This search goes through 11 crystals of space group P4/mmm to find one whose elastic constant C12 is 117.19 GPa, within 4.00 GPa. Candidates are run one at a time with MACE-MPA-0+D3(BJ) in MACE 0.3.16. Earlier calculations give the volume per atom of each candidate, listed in the table below.

| candidate | volume per atom (Å³) |
|---|---|
| Ba2YTaO6 | 15.4 |
| K2PtI4 | 41.5 |
| BaSrSeO | 26.7 |
| SrCaPCl | 26.5 |
| K2ZnH2Br2 | 22.5 |
| BaSrTeO | 30.9 |
| CsZr2BiO6 | 14.8 |
| BaSrSO | 24.7 |
| LaLuAl2O6 | 10.2 |
| TiSnPb2O6 | 13.0 |
| Ba2YBiO6 | 16.2 |

For crystals of space group P4/mmm, earlier results suggest that the elastic constant C12 is mostly lower when the volume per atom is larger. The choice of candidates follows this trend.

1. The first candidate is LaLuAl2O6, and its elastic constant C12 comes out as 134.75 GPa.
2. Too high, so we choose a larger volume per atom. The next candidate is CsZr2BiO6 (14.8 Å³), which gives 99.58 GPa.
3. A linear estimate based on the last two results points to a volume per atom of about 12.5 Å³. The nearest candidate still available is TiSnPb2O6, with 13.0 Å³. It gives 118.30 GPa.

This is the crystal the search was looking for.